**Search for a target maximum zone-centre phonon frequency without LO shift among crystals that contain iron**

Calculations with SevenNet-l3i5 in SevenNet are used to find which of 14 crystals that contain iron has a maximum zone-centre phonon frequency without LO shift of 277.3 cm⁻¹ to within 10.0 cm⁻¹, treating one candidate at a time. The table below lists the mean nearest-neighbour distance of each candidate, as obtained in earlier calculations.

| candidate | structure | mean nearest-neighbour distance (Å) |
|---|---|---|
| FePd | P4/mmm | 2.69 |
| Mg6FeNiO8 | Fm-3m | 2.12 |
| Sc2MnFeSi2 | P-4m2 | 2.51 |
| FeNiIr2 | P4/mmm | 2.55 |
| Fe3Co2Ni | P-3m1 | 2.40 |
| VFeRu2 | Heusler | 2.60 |
| Fe7Ru | Im-3m | 2.47 |
| NbMnFe4 | P-6m2 | 2.47 |
| Fe2Pd3Pt3 | P4mm | 2.72 |
| MnCr4FeB4 | P4/m | 2.05 |
| MnFe7 | Cmmm | 2.44 |
| Fe2Co3Pt3 | P-4m2 | 2.55 |
| FeBiBr | Pmn2_1 | 2.53 |
| Mn6FeNi | Pm-3 | 2.28 |

In earlier results for crystals that contain iron, the mean nearest-neighbour distances and maximum zone-centre phonon frequencies without LO shift mostly move in opposite directions: a larger mean nearest-neighbour distance goes with a lower maximum zone-centre phonon frequency without LO shift. The search draws on this.

The first candidate is FePd, with a calculated maximum zone-centre phonon frequency without LO shift of 134.0 cm⁻¹.

The result lies below the target. Moving to a smaller mean nearest-neighbour distance, the next candidate is Fe7Ru (2.47 Å), which gives 251.2 cm⁻¹.

To bring the result up, a candidate with a smaller mean nearest-neighbour distance is needed. The next calculation is for MnFe7, with a mean nearest-neighbour distance of 2.44 Å, and gives 279.3 cm⁻¹.

The result matches the target of 277.3 cm⁻¹ within the tolerance, so this crystal is the one sought, found after three runs.